For Ti2CN (R-3m), which biaxial strain in the (0001) plane gives a volume per atom of 10.13 Å³, within 0.02 Å³? I find out by running r2SCAN calculations in VASP. I can only run the calculations at 0, +1, +2 and +3 %, so the answer must be picked from these settings.

I begin with 0 %, which yields 9.84 Å³. With the value too low, I look at what we know: stretching a crystal usually gives it more volume. This points me to +1 %, and that run gives 9.98 Å³.

Drawing a straight line through the last two results, I expect the target near +2.1 %. I run the closest available setting, +2 %, and get 10.13 Å³. The result lies within the tolerance, so I am done after three runs.